The question here is at which share of Al replaced by Sn the distance to the site's neighbours of Al3Cu2 (P-3m1) reaches 2.87 Å, within 0.01 Å, and we answer it with PET-OMat-S calculations in UPET. Because runs can only be done at 0, 5.56, 11.11 and 16.67 %, the question has to be settled at one of these settings.

The first run, at 16.67 %, gives 2.92 Å. The first run used the setting at the very end of the range, and its result came out too high. That leaves only the settings on one side of it, so the next run used 11.11 %, which gave 2.87 Å. That meets the target: at 11.11 % the value is 2.87 Å, after two runs in total.